Among 11 gallium-doped crystals that contain carbon I want to find one with a substitution energy of 1.0 eV, within 0.2 eV. The substitution energy is computed with r2SCAN in the unnamed plane-wave code for one candidate after another.

From earlier calculations I already know the change in volume per atom of each candidate:

| candidate | crystal structure | defect | change in volume (%) |
|---|---|---|---|
| Y2C3N6 | C2/m | Ga-doped, cell of 33 atoms | 2.2 |
| Si3Ge3Sn2C2 | Cm | Ga-doped, cell of 30 atoms | −2.0 |
| Ge3SnC4 | Pm | Ga-doped, cell of 32 atoms | 0.2 |
| CaZnC2O6 | R-3 | Ga-doped, cell of 40 atoms | 1.9 |
| ZrSiC2 | R3m | Ga-doped, cell of 28 atoms | 1.2 |
| SiGe6C | P3m1 | Ga-doped, cell of 32 atoms | −0.3 |
| TaC | rock salt | Ga-doped, cell of 54 atoms | −0.1 |
| GeSn2C | Cm | Ga-doped, cell of 36 atoms | −1.6 |
| GeSn6C5 | P3m1 | Ga-doped, cell of 36 atoms | −1.6 |
| Si8GeC7 | Pm | Ga-doped, cell of 32 atoms | 0.9 |
| Si4GeC3 | Pm | Ga-doped, cell of 32 atoms | 0.6 |

For gallium-doped crystals that contain carbon, I know from earlier results that the substitution energy mostly rises with the change in volume per atom. Where I need a higher substitution energy, I pick a candidate whose change in volume per atom is larger.

To begin, I calculate Ga-doped TaC and obtain a substitution energy of 3.6 eV. That is too high, so I turn to a crystal with a smaller change in volume per atom: Ga-doped Si3Ge3Sn2C2, at −2.0 %. It gives −0.7 eV. Since the value lies below the target, I choose a crystal with a larger change in volume per atom. This is Ga-doped SiGe6C (−0.3 %), which gives 0.1 eV. I was aiming for 1.0 eV. By the guiding rule and what I have computed, the change in volume per atom of the crystal I am after should lie between −0.3 % and −0.1 %. None of the remaining candidates sits in that interval, so I end the search. The closest was Ga-doped SiGe6C, at 0.1 eV.